The task is to find the shear strain between [0001] and [11-20] that gives FeCo (WC type) a Fermi velocity of 2.20 ×10⁵ m/s. The result may differ from the target by 0.01 ×10⁵ m/s. Each run uses PBE in SIESTA. The available settings are limited to 0, +2.25, +4.5 and +6.75 %.

A first calculation at 0 % yields 2.24 ×10⁵ m/s. With the starting setting at the edge of what is available and its result above the target, the search can only proceed in one direction. It moves to +4.5 %, where the calculation returns 2.14 ×10⁵ m/s. A straight line through the last two runs reaches the target at about +1.8 %. The nearest available setting is +2.25 %. It gives 2.20 ×10⁵ m/s. This meets the target. At +2.25 %, the value is 2.20 ×10⁵ m/s.

All runs from this section appear in the table below. They are given in the order in which they were made.

| strain (%) | mean Fermi velocity (×10⁵ m/s) |
|---|---|
| 0 | 2.24 |
| 4.5 | 2.14 |
| 2.25 | 2.20 |